The aim here is to find the strain along [1-100] under uniaxial stress that gives MoP (P6_3/mmc) a mean nearest-neighbour distance of 2.440 Å, within 0.001 Å. All runs use PBE, in the unnamed code. Values can be obtained at -3, -1.5, 0, +1.5 and +3 %, but not in between.

The first run, at +1.5 %, gives 2.459 Å. The result so far is too high. Since stretching a crystal usually moves its atoms apart, the next setting is −1.5 %. It gives 2.449 Å. A straight line through the last two points crosses the target at about −4.2 %. The run at −3 %, the nearest setting, gives 2.440 Å. This meets the target of 2.440 Å within the tolerance. The search is complete.